The goal is to find, among 13 crystals that contain ruthenium, a crystal whose density is 8.4 g/cm³ to within 0.3 g/cm³. The density was computed with optB88-vdW in CP2K, candidate by candidate. These are the candidates, along with their mean atomic mass, which is already known:

\begin{tabular}{lrr}
\hline
candidate & structure & mean atomic mass (u) \\
\hline
NbRu & CsCl type & 97.0 \\
VRu & CsCl type & 76.0 \\
HfRu & CsCl type & 139.8 \\
LuRu & CsCl type & 138.0 \\
RuSe2 & CdI2 type & 86.3 \\
NbAlRu2 & Heusler & 80.5 \\
RhRu & P-3m1 & 102.0 \\
Ti3RuOs2 & P-3m1 & 104.2 \\
SrRu2O6 & P-31m & 42.9 \\
IrRu & WC type & 146.6 \\
TaRu & CsCl type & 141.0 \\
TiAlRuW & F-43m & 89.9 \\
RuSi & CsCl type & 64.6 \\
\hline
\end{tabular}

For crystals that contain ruthenium, earlier results suggest that those with a higher mean atomic mass mostly have a higher density too. That helps narrow down which candidate to try.

I started with IrRu, which gives 17.1 g/cm³. Since the result is above the target, I picked a crystal with a lower mean atomic mass, RuSi with 64.6 u, and got 8.3 g/cm³. This crystal fits 8.4 g/cm³, which means the search is over after two runs.